The goal is the biaxial strain in the (111) plane that brings the density of AlAs (zinc blende) to 3.669 g/cm³, with a tolerance of 0.009 g/cm³. The runs use MACE-MPA-0+D3(BJ) in MACE. Our setup supports runs at -2, -1, 0, +1 and +2 % only.

We start at +2 % and obtain 3.625 g/cm³. Because stretching a crystal usually lowers its density, a result that is too low points to +1 % as the next setting. That run gives 3.671 g/cm³. This value falls within the tolerance, and the search concludes. An interpolation between the runs places a value of exactly 3.669 g/cm³ near +1.04 %.